Which biaxial strain in the (11-20) plane gives the wanted density for AlCuSeS (R3m)

At which biaxial strain in the (11-20) plane does the density of AlCuSeS (R3m) equal 4.11 g/cm³, within 0.01 g/cm³? Calculations with PBE in VASP settle it. Only -2.25, -1.5, -0.75 and 0 % can be used. Other settings are not available for runs.

A first calculation at −0.75 % gives 4.04 g/cm³.

The value so far is too low. It is known that stretching a crystal usually lowers its density. The next setting is therefore −1.5 %. It gives 4.08 g/cm³.

A straight line through the last two runs reaches the target at about −2.06 %. The nearest available setting is −2.25 %. It gives 4.13 g/cm³.

Settings −2.25 % and −1.5 % are adjacent. One result lies above 4.11 g/cm³ and the other below. Neither falls within the tolerance. The search stops here. The nearest result is 4.13 g/cm³, from −2.25 %. A straight-line estimate for the target is about −1.95 %.